**A crystal with the wanted mean nearest-neighbour distance among crystals of space group R32**

I looked for a mean nearest-neighbour distance of 2.577 Å, within 0.040 Å, among 9 crystals of space group R32. Each candidate was calculated in turn, using PBEsol in SIESTA 5.4.2. Here are the candidates with their known mean atomic masses:

```
candidate   mean atomic mass (u)
ScGaO3                        33
Cu5As                         65
GaAg3O3                       63
AlInO3                        38
Pb5Bi                        207
SrAl2SnO6                     36
LaRu2BiO6                     65
Ag5As                        102
Ga3InB4O12                    28
```

The choice follows a trend seen for crystals of space group R32: where the mean atomic mass is higher, the mean nearest-neighbour distance is mostly larger too.

GaAg3O3 came first, with a result of 1.965 Å. That falls short. A crystal with a higher mean atomic mass should help, so I ran Ag5As, whose mean atomic mass is 102 u. It gave 2.871 Å. That is too high, so I picked a crystal with a lower mean atomic mass: Cu5As, at 65 u. It gave 2.557 Å. That matches 2.577 Å within the tolerance. This is the one. It took three runs.